Which of 15 crystals of three elements has a mean nearest-neighbour distance of 2.241 Å, within 0.020 Å? I calculate the mean nearest-neighbour distance with PET-OMat-S in UPET, one candidate at a time.

Each candidate's mean atomic mass is known beforehand and appears below.

| candidate | mean atomic mass (u) |
|---|---|
| MgZnTe2 (R3m) | 86.22 |
| TiSiC2 (R3m) | 24.99 |
| Ta4VC5 (Immm) | 83.48 |
| NiAgRu2 (I4/mmm) | 92.18 |
| ZnPbS2 (P4/mmm) | 84.17 |
| Sc2CS (P3m1) | 33.50 |
| HfTi2N3 (P-3m1) | 52.71 |
| MgZnS2 (Cm) | 38.45 |
| Ti4VC5 (R-3m) | 30.25 |
| Al7As5P2 (R3m) | 44.67 |
| AlNiRu2 (F-43m) | 71.95 |
| Zr7HfSi8 (C2) | 65.11 |
| TaCrAl10 (P312) | 41.90 |
| Ta2Nb3As5 (C2/m) | 101.52 |
| In2CN (R-3m) | 63.91 |

Among crystals of three elements, those with a higher mean atomic mass have mostly shown a larger mean nearest-neighbour distance in earlier results. I relied on this when selecting candidates.

1. My first calculation is for ZnPbS2 and gives 2.808 Å.
2. To bring the value down, I pick Ti4VC5, with a lower mean atomic mass (30.25 u), and get 2.141 Å.
3. A straight line through the last two results puts the target at a mean atomic mass of about 38.33 u. Of the remaining candidates, MgZnS2 comes nearest (38.45 u), and it gives 2.386 Å.
4. From a straight line through the last two points, the target should lie at a mean atomic mass of about 33.60 u. Among the remaining crystals, Sc2CS at 33.50 u is closest. It gives 2.214 Å.

The search ends here with no match. Judging by what I have computed and by the rule I followed, the mean atomic mass should lie between 33.50 u and 38.45 u. Among the candidates I have not yet tried, none lies there. Of all the crystals I did compute, Sc2CS came closest, with 2.214 Å.